Finding a crystal with a given Debye temperature among crystals that contain magnesium

Task: find which of 11 crystals that contain magnesium had a Debye temperature of 325.75 K, within 10.00 K. The Debye temperature was calculated with PET-OMAD-S in UPET 0.3.1, one candidate at a time. The mean nearest-neighbour distance of each candidate was already known from earlier calculations:

```
candidate,structure,mean nearest-neighbour distance (Å)
MgZnCd2Te4,Pm,2.72
CaMgTe2,P3m1,2.85
BaMgGa3,I-4m2,2.81
MgO,rock salt,2.11
Mg3Sb,Cu3Au type,3.17
Mg6TeSe3S2,C2,2.51
Mg4Te3S,Pm-3m,2.88
Y3MgTl2,P-3m1,3.14
MgNi3C,Pm-3m,2.04
MgBeSe4,P2_1/c,2.44
MgAg2SnSe4,I-42m,2.58
```

For crystals that contain magnesium, earlier results showed mean nearest-neighbour distance and Debye temperature moving in opposite directions: where the mean nearest-neighbour distance was larger, the Debye temperature was mostly lower. The candidates were chosen accordingly. Run 1 was on MgO. The Debye temperature came to 928.40 K. The last result was above the target. Next was Y3MgTl2, chosen for its larger mean nearest-neighbour distance of 3.14 Å, and it gave 209.11 K. Linear estimate from the last two results: target at a mean nearest-neighbour distance of about 2.97 Å. Closest remaining candidate was Mg4Te3S (2.88 Å). Result: 319.59 K. The value fell within the tolerance, so the search ended with this crystal.